The question here is which of 11 sheets that contain selenium has an electron affinity of 4.477 eV, within 0.030 eV. The electron affinity was calculated with PBE+D4 in VASP, for one candidate at a time. All structures were taken from an earlier relaxation with PBE+D3(BJ).

For each candidate, the band gap is already known from earlier calculations, as listed below.

```
candidate             form  band gap (eV)
Bi2Te2Se          2 layers            0.5
Ga2SeS            2 layers            1.8
Ga2TeSe           4 layers            0.7
As2Se3            4 layers            0.6
In2SeS            2 layers            1.3
GaSe          single layer            2.0
BiSb3Te4Se2   single layer            0.7
Sb2Se3            2 layers            0.7
In3Se2S           2 layers            1.2
P2Se3             2 layers            1.6
Bi2Sb2Te3Se3  single layer            0.7
```

Among sheets that contain selenium, a larger band gap mostly goes with a smaller electron affinity, according to earlier results. This guides which candidate to try next.

1. A first calculation for BiSb3Te4Se2 gives 4.289 eV.
2. The result falls short of the target, which points to a crystal with a smaller band gap. For Bi2Te2Se, with 0.5 eV, the value is 4.566 eV.
3. A linear estimate from the last two results places the target near a band gap of 0.6 eV. The closest remaining candidate is As2Se3, at 0.6 eV, which gives 4.474 eV.

This crystal satisfies the target of 4.477 eV, which ends the search.